We search 12 crystals of space group P-3m1 for one with a mean nearest-neighbour distance of 2.98 Å. A deviation of up to 0.04 Å is accepted. Each candidate is calculated in turn with SevenNet-0 in SevenNet 0.13.0. The table below lists the mean atomic mass of each candidate. These values are already known.

| candidate | mean atomic mass (u) |
|---|---|
| TiAl4C4 | 22.65 |
| Ag3IBr2 | 101.72 |
| Sc3C2I | 47.63 |
| Sr3Hf2PbO9 | 64.74 |
| CaMg2Sb2 | 66.44 |
| CoNi2Si6 | 38.31 |
| Cu3Pt2 | 116.16 |
| V2CrWN4 | 49.22 |
| NaNbO2 | 36.97 |
| TiSnO4 | 38.43 |
| Bi2O3 | 93.19 |
| Al2GaF9 | 24.56 |

We use a rule from earlier results for crystals of space group P-3m1. In these crystals, the mean nearest-neighbour distance mostly rises with the mean atomic mass. So a higher mean atomic mass points to a larger mean nearest-neighbour distance.

The search begins with NaNbO2, which gives 2.21 Å. Since the result is too low, the next candidate has a higher mean atomic mass. It is Ag3IBr2, whose mean atomic mass is 101.72 u. The calculation gives 2.96 Å. This is within the tolerance of the target. This crystal is the one we were looking for.